**Screening films with (110) faces for a target ionisation energy**

Calculations with PBE in CP2K are run on 11 films with (110) faces in turn. The aim is an ionisation energy of 4.7 eV. The tolerance is 0.1 eV.

Earlier calculations give the band gap for every candidate. They are listed below.

```
candidate      crystal structure                     film  band gap (eV)
LiZnN(110)          half-Heusler                   10.4 Å            0.5
AlCuS2(110)                I-42d                    5.7 Å            1.2
In2Ge2O7(110)               C2/m                   16.0 Å            1.4
Sn(110)                  diamond          9.4 Å, H-capped            0.3
Mg2As2O7(110)               C2/m                    5.2 Å            3.0
SiGe(110)            zinc blende         17.7 Å, H-capped            1.0
SiGeO4(110)               I4_1md                    6.5 Å            2.6
Cs2PtBr6(110)                  –   8 Å, Br at the surface            1.6
Y2Si2O7(110)                C2/m                   10.8 Å            4.3
Al5B2N7(110)                   –   11 Å, B at the surface            1.3
GaIn2N3(110)                   –  11 Å, Ga at the surface            0.4
```

For films with (110) faces, earlier results show a trend. Where the band gap is larger, the ionisation energy is mostly higher. The choice of candidates follows this trend.

1. The search begins with GaIn2N3(110), which gives an ionisation energy of 5.6 eV.
2. Since the value is too high, the next crystal needs a smaller band gap. Sn(110) has a band gap of 0.3 eV. Its calculated value is 4.7 eV.

This crystal is the one that was looked for. The search ends here.